The biaxial strain in the (100) plane is sought at which Na6WSiO8 (P2) has an in-plane stress of −0.659 GPa (tolerance 0.100 GPa). Runs are done with PBEsol in the unnamed plane-wave code. The available settings are limited to -1, -0.5, +0.5 and +1 %, and no runs are possible in between.

Run 1 at +0.5 %: 0.663 GPa.

Status: the value is too high. It is known that more stretching needs more tensile stress. Setting −0.5 % lies on the side this indicates, and its result is −0.700 GPa.

This agrees with the target within tolerance, which ends the search.